# Search of crystals of space group P2_1/m by minimum direct gap

We look for a crystal with a minimum direct gap of 3.2 eV, allowing 0.1 eV. There are 11 candidates, all crystals of space group P2_1/m. The calculations use HSE06@PBE in GPAW, one candidate at a time. The structures come from an earlier relaxation with rev-vdW-DF2.

Known values of the mean atomic mass for all candidates:

| candidate | mean atomic mass (u) |
|---|---|
| Sn3SO6 | 48.42 |
| MgSnO2 | 43.75 |
| GeSnTeSe | 99.48 |
| GeSnTe2 | 111.63 |
| Sn2SeS | 87.11 |
| MoSnO5 | 42.09 |
| MoO3 | 35.99 |
| SrSnO2 | 59.58 |
| GeBiSbTe4 | 130.54 |
| Ge3SO6 | 34.59 |
| Pb3SO6 | 74.97 |

Earlier results for crystals of space group P2_1/m show that a higher mean atomic mass mostly goes with a smaller minimum direct gap. We use this to choose.

1. Start with GeSnTeSe. The result is 0.9 eV.
2. Below the target. The next candidate, Sn3SO6, has a lower mean atomic mass of 48.42 u. It gives 3.1 eV.

This crystal matches the target. The search ends.